Among 11 crystals of two elements, we looked for a crystal whose band gap came to 3.19 eV, to within 0.20 eV, running B3LYP in the unnamed code for one candidate at a time. For every candidate the mean atomic mass was on hand from the start, listed in the table below.

| candidate | structure | mean atomic mass (u) |
|---|---|---|
| TeO2 | P2_12_12_1 | 53.2 |
| K2S | antifluorite | 36.8 |
| GaN | zinc blende | 41.9 |
| TaO | P6/mmm | 98.5 |
| K2O | antifluorite | 31.4 |
| BeO | wurtzite | 12.5 |
| Li2Se | antifluorite | 31.0 |
| GaSb | zinc blende | 95.7 |
| Na2O | antifluorite | 20.7 |
| Rb2S | antifluorite | 67.7 |
| Li2S | antifluorite | 15.3 |

Among crystals of two elements, earlier results showed a higher mean atomic mass mostly going with a smaller band gap, and that guided which candidate we picked. The first candidate was TeO2, and its band gap came out as 4.53 eV. To bring the value down, the next pick had a higher mean atomic mass. It was GaSb, whose mean atomic mass was 95.7 u, and the result was 0.51 eV. We drew a straight line through the last two points, which hit the target at a mean atomic mass of about 67.4 u. The closest remaining candidate was Rb2S (67.7 u), and it came out at 3.35 eV. So this was the crystal we had been looking for.